Matching a wanted Debye temperature within a set of crystals that contain copper

We want to find, among 15 crystals that contain copper, a crystal whose Debye temperature is 482 K, allowing 10 K. The Debye temperature is calculated for one candidate after another with PET-OMat-S in UPET. From earlier calculations we already know the volume per atom of every candidate. They are collected here.

| candidate | structure | volume per atom (Å³) |
|---|---|---|
| Al2Co5Cu | P3m1 | 11.8 |
| Ti2CuRu | P4mm | 14.6 |
| AlCuPt | Imm2 | 13.8 |
| Ni2CuSn | Ama2 | 13.3 |
| Ni2Cu2Ir | R-3m | 12.2 |
| Hf2AlCu | P4/mmm | 17.7 |
| Y2MgNiCu | Cmmm | 21.0 |
| CaCuBi | P6_3mc | 24.4 |
| Cu3BrCl2 | Immm | 17.6 |
| CuIrWMo | Pmm2 | 14.6 |
| Li2CoCuO4 | I-4m2 | 8.6 |
| CdCuO2 | P3m1 | 14.0 |
| NiCu2Ag | I4/mmm | 13.0 |
| Al3Ni3CuPt | P4mm | 12.4 |
| K2CuPbBr6 | Fm-3m | 33.5 |

In earlier results for crystals that contain copper, the volume per atom and the Debye temperature mostly move in opposite directions: a larger volume per atom tends to come with a lower Debye temperature. This informs which candidate we take.

For Ni2Cu2Ir, the first candidate, the Debye temperature is 393 K. We are below the target, so we move to a smaller volume per atom and take Li2CoCuO4 (8.6 Å³). The result is 630 K. Treating the last two results as lying on a straight line, we expect the target near a volume per atom of 10.8 Å³. We take Al2Co5Cu, whose volume per atom of 11.8 Å³ is closest, and get 480 K. The search is complete after three runs, since this crystal meets the requirement.